The aim is to identify, among 13 crystals of three elements, a crystal whose longitudinal speed of sound is 8.86 km/s within 0.10 km/s. Calculations with MACE-MPA-0 in MACE are performed on one candidate at a time.

The table below lists the volume per atom of every candidate, taken from earlier calculations.

```
candidate     structure  volume per atom (Å³)
K2Si2O5          I4_1/a                  16.8
Ta2Al3Pt           R-3m                  15.5
Ni2CuIr          I4/mmm                  12.2
LiAlGe     half-Heusler                  17.9
MgNb2O6            Cmmm                  12.0
Mn2Ni3Rh3         P-4m2                  12.9
CoNi3Ag4            R3m                  14.6
Li2PbO2            C2/c                  15.1
Li5PCl2            P2/m                  18.5
Sc4GaN5            R-3m                  11.1
Ga12Co3Ir          Amm2                  16.2
ScGa5N6              R3                  12.0
Si2TeO3              C2                  19.0
```

For crystals of three elements, the longitudinal speed of sound has been found in most cases to decrease as the volume per atom increases, which informs the selection of the next candidate.

Starting with Ta2Al3Pt, the calculated longitudinal speed of sound amounts to 5.48 km/s.

The value lies below the target. The next candidate is therefore Sc4GaN5, with a smaller volume per atom of 11.1 Å³, and its calculation yields 8.88 km/s.

With this value the search is complete, as this crystal meets the requirement.